### Tuning the minimum direct gap of Y2ScInN4 (Pmmm) by changing the shear strain between [100] and [010]

Here we want to know what shear strain between [100] and [010] brings the minimum direct gap of Y2ScInN4 (Pmmm) to 0.346 eV, within a tolerance of 0.009 eV. Each step is a calculation with LDA using CP2K. You cannot pick any value you like here. Runs are possible at 0, +2.25, +4.5 and +6.75 %, and at no other settings.

Our first try is at 0 %, and it gives 0.527 eV. With the first run at the end of the range and its value too high, the settings on one side are all that is left. The run with +4.5 % gives 0.425 eV. From the last two runs, a linear estimate puts the target at roughly +8.0 %. We take +6.75 %, the nearest available setting, and obtain 0.351 eV. We are now within the tolerance, which ends the search after three runs.